### A search over single layers for a chosen effective electron mass

We search 12 single layers for an effective electron mass of 0.829 mₑ, allowing a deviation of 0.030 mₑ. The calculations, one candidate at a time, use LDA in GPAW 26.7.0 with local orbitals. The structures entering these calculations come from an earlier relaxation with rev-vdW-DF2.

Before starting, we gather the band gap of each candidate from earlier calculations in the following table.

| candidate | band gap (eV) |
|---|---|
| Ge3SnSe4 | 1.02 |
| GeS | 1.55 |
| Al2InTlBr8 | 2.28 |
| BN | 4.48 |
| Ge4TeSeS2 | 1.12 |
| MoTeSe | 1.30 |
| Sb2Te2Se | 0.60 |
| Pb2TeSe | 0.86 |
| Ge5Sn3Se5S3 | 0.78 |
| ScGe2SbSe5 | 0.76 |
| Ge2SeS | 1.24 |
| GeSnS2 | 0.97 |

We can guide the search with a trend seen in earlier results for single layers: where the band gap is larger, the effective electron mass is mostly larger as well.

We begin the search with Ge3SnSe4, obtaining an effective electron mass of 0.185 mₑ.

The result lies below the target. Following the rule of thumb, we pick a crystal whose band gap is larger, namely BN (4.48 eV), and obtain 0.816 mₑ.

This crystal is therefore the one we were looking for, and the search ends here.